# Adjusting biaxial strain in the (001) plane to reach a set electronic permittivity in PbTiO3 (P4mm)

Runs with PBEsol in VASP were made to find the biaxial strain in the (001) plane at which PbTiO3 (P4mm) had an electronic permittivity of 7.0, within 0.1. The workflow allowed runs at -1.6, -0.8, 0, +0.8 and +1.6 % and at no other settings.

The search began at +1.6 %, which gave 7.5. A value that was too high came from the first run, which had used the setting at the end of the range. The search therefore continued with 0 % on the only side left, and this run gave 7.2. The last two runs, joined by a straight line, pointed to about -1.07 %. At -0.8 %, the closest available setting, the result was 7.0. This met the tolerance, and no further runs were needed. In total, three runs were made.

Each run from the steps above appears in the table below, listed in the order of execution.

| strain (%) | electronic relative permittivity |
|---|---|
| 1.6 | 7.5 |
| 0 | 7.2 |
| -0.8 | 7.0 |